This section describes a search among 8 crystals of space group P3m1 for a volume per atom of 27.632 Å³, with a tolerance of 0.300 Å³. Calculations are performed with PET-MAD-S 1.6+D3(BJ) in UPET, one candidate at a time. The following table gives the known mean atomic mass of every candidate.

```
candidate    mean atomic mass (u)
AlIn2N3                      49.8
GeSnSeS3                     61.1
ZrPI                         83.0
ZnCd3Br2Cl6                  64.6
Ga8Te2Se3S3                  71.6
In8Se7S                      94.0
ScAl2Ga3P6                   41.2
HfSnSe2S2                    86.5
```

The choice of candidates is guided by earlier results for crystals of space group P3m1, in which a higher mean atomic mass mostly goes with a larger volume per atom.

As the first candidate, GeSnSeS3 is calculated, and its volume per atom comes out as 22.096 Å³. This result is below the target, so a crystal with a higher mean atomic mass is taken next: ZrPI, whose mean atomic mass is 83.0 u. It gives 27.666 Å³. This crystal is therefore accepted as the one looked for, and the search is concluded.